**Which share of Ta replaced by V gives Ta2O5 (C2/c) the wanted lattice parameter b**

The target is a lattice parameter b of 4.766 Å for Ta2O5 (C2/c), with a tolerance of 0.010 Å. The setting varied is share of Ta replaced by V. Each run is a PBEsol calculation in the unnamed plane-wave code. Calculations can be run at 0, 25, 50, 75 and 100 % and at no other settings.

Starting at 0 % gives a value of 4.868 Å. The first run sat at the edge of the available settings. It came out too high. Settings on only one side are left to try. The run with 25 % gives 4.813 Å. A straight line through the last two runs reaches the target at about 46 %. The nearest available setting is 50 %. It gives 4.763 Å. The search ends here, after three runs. The result is within the tolerance.